# Choosing the strain along [001] under uniaxial stress that gives W5Mo3N8 (C2/m) a wanted uniaxial stress

The task is to find the strain along [001] under uniaxial stress that gives W5Mo3N8 (C2/m) a uniaxial stress of 18.825 GPa. The result may differ from the target by 2.000 GPa. Each run uses MACE-MPA-0 in MACE 0.3.16. We can run calculations at the following settings only: -2.4, -1.2, +1.2 and +2.4 %.

The first setting tried is +1.2 %. The calculation gives 10.287 GPa.

The last value was too low. It is known that more stretching needs more tensile stress. We therefore try +2.4 %. With this setting the result is 20.077 GPa. This is within the tolerance of the target. The search stops here.